This brief seeks the strain along [001] under uniaxial stress that brings the band gap of SnO2 (rutile) to 0.56 eV within 0.02 eV, using LDA in SIESTA 5.4.2. Calculations are restricted to -3, -1.5, 0, +1.5 and +3 %, with no values in between.

Starting at 0 % gives 0.60 eV. This lies above the target, and one point gives no direction. A second run at +1.5 % returns 0.50 eV. The search ends without a match. The target of 0.56 eV falls between the results for neighbouring settings 0 % and +1.5 %, yet both miss the tolerance. 0 % comes closest, with 0.60 eV, and linear interpolation puts the target near +0.6 %.